Candidates among films with (11-20) faces that contain oxygen for a chosen electron affinity

The aim is to find which of 13 films with (11-20) faces that contain oxygen has an electron affinity of 3.4 eV, to within 0.1 eV. The electron affinity is calculated for one candidate at a time with PBE+D3(BJ) in CP2K. The crystal structures were relaxed beforehand with PBEsol.

Previously calculated values of the band gap are as follows for each candidate.

```
candidate	crystal structure	film	band gap (eV)
MgZnO2(11-20)	R3m	4.9 Å	2.06
AlGaO3(11-20)	R3c	7.3 Å	2.26
Mg5Zn3Cu2O10(11-20)	–	8 Å, Cu at the surface	1.31
Mg2ZnCdO4(11-20)	R-3m	6.1 Å	0.64
AlBiO3(11-20)	R-3	10.1 Å	2.49
ZnGaTlO4(11-20)	R3m	5.1 Å	0.70
Mg5Zn3Hg2O10(11-20)	–	8 Å, Hg at the surface	1.69
MgZn3O4(11-20)	R3m	4.8 Å	1.83
MgZn2O3(11-20)	P3m1	6.5 Å	1.86
La2SeO2(11-20)	P-3m1	8.1 Å	2.15
Zn3CdO4(11-20)	P3m1	6.6 Å	1.18
InGaZnO4(11-20)	R3m	5.0 Å	1.15
Mg5Zn3Sn2O10(11-20)	–	8 Å, Sn at the surface	2.46
```

Among films with (11-20) faces that contain oxygen, a larger band gap has mostly gone with a smaller electron affinity in earlier results. The search uses this to pick the next candidate. The first candidate is Mg5Zn3Sn2O10(11-20), with an electron affinity of 2.6 eV. As the result is too low, the search moves to a smaller band gap, choosing MgZn3O4(11-20) (1.83 eV). This gives 3.9 eV. The last two results, joined by a straight line, reach the target at a band gap of approximately 2.07 eV. The next candidate is therefore MgZnO2(11-20) (2.06 eV), giving 3.5 eV. This is the crystal that matches 3.4 eV, so the search finishes here.